A target density among crystals that contain antimony

Among 15 crystals that contain antimony, I searched for one whose density is 3.58 g/cm³ to within 0.20 g/cm³. Each candidate was calculated separately with PBE in the unnamed code. Known mean atomic mass of the candidates:

```
candidate	structure	mean atomic mass (u)
Ge2Sb2S	Cmmm	84.2
Cu3Sb2	P6/mmm	86.8
YSb5Se2	P-62m	107.0
AlIn2Sb3	I-4m2	103.7
InSb	I4mm	118.3
Mo2Sb	P6/mmm	104.6
SrSb2H	Pmmm	83.0
Ga3Sb2As	P3m1	87.9
K3SbI	P4/mmm	73.2
SbSe4	P4/mmm	87.5
PdSbTe	P4/nmm	118.6
In5Sb3As2	Pmm2	108.9
InSb	P3_121	118.3
Sb3P5	F-43m	65.0
SbO4	Pnnm	37.2
```

For crystals that contain antimony, earlier results show that a higher mean atomic mass mostly goes with a higher density, and I choose the next candidate on that basis.

I started with Ge2Sb2S and obtained 5.71 g/cm³. To bring the value down, I picked Sb3P5, with a lower mean atomic mass (65.0 u), and got 2.96 g/cm³. From a straight line through the last two results, the target lies at a mean atomic mass of about 69.3 u. The run for K3SbI, the nearest remaining candidate at 73.2 u, gave 2.25 g/cm³. Contrary to the rule of thumb, K3SbI lies further from the target. The mean atomic mass is evidently not all that counts, and I went on with further candidates. Since the value falls short of the target, I took SrSb2H, whose mean atomic mass is higher at 83.0 u. The result was 3.68 g/cm³. For SrSb2H I obtained 3.68 g/cm³, which meets the target. In total I needed four runs.